### Finding the strain along [1-100] under uniaxial stress that gives Cs2O (R-3m) the wanted volume per atom

I need the strain along [1-100] under uniaxial stress at which Cs2O (R-3m) has a volume per atom of 39.8 Å³, with a tolerance of 0.1 Å³. To find it I ran PBE calculations in VASP 6.6.1 at several settings. My runs are limited to -3, -1.5, 0, +1.5 and +3 %.

At 0 % the result is 39.2 Å³. Status: the value is too low. From physics, stretching a crystal usually gives it more volume. I therefore ran +3 % next, which returned 39.8 Å³. That meets the target within tolerance. I ended the search after two runs.